This section follows a search for the biaxial strain in the (001) plane that brings the volume per atom of ZrO2 (P4_2/nmc) to 10.918 Å³, with a tolerance of 0.010 Å³, based on PBEsol runs in Quantum ESPRESSO. Runs are available at -1.5, -1, -0.5 and 0 % and at no other settings, which means the setting in question can only be one of these.

At 0 %, the first value obtained is 11.091 Å³. It is known that stretching a crystal usually gives it more volume. With the current value too high, this pointed the search toward -0.5 %, and the run there gave 11.005 Å³. From a straight line through the last two runs, the target should be reached at about -1.01 %. The next run is therefore made at -1 %, the nearest setting available, and gives 10.920 Å³. Since the value is within the tolerance, the search ends at this run, having used three runs in total.